Among 13 crystals with the rock-salt structure, we look for an effective hole mass of 0.393 mₑ within 0.030 mₑ, running r2SCAN calculations in the unnamed code for one candidate at a time.

Earlier calculations provide the band gap of each candidate, listed below.

| candidate | band gap (eV) |
|---|---|
| PbSe | 0.66 |
| RbH | 3.32 |
| PbTe | 1.09 |
| CaTe | 1.96 |
| SrSe | 2.67 |
| MgTe | 0.99 |
| MgO | 5.68 |
| MgSe | 2.48 |
| ZnO | 1.57 |
| NaH | 4.40 |
| TlCl | 2.72 |
| CaSe | 2.52 |
| MgS | 3.46 |

The choice follows a trend from earlier results for crystals with the rock-salt structure: where the band gap is larger, the effective hole mass is mostly larger.

The search begins with TlCl. Its effective hole mass is 0.478 mₑ. Too high. We therefore turn to MgSe, whose band gap is smaller at 2.48 eV, and obtain 0.405 mₑ. With 0.405 mₑ, MgSe reaches the target of 0.393 mₑ. The search takes two runs.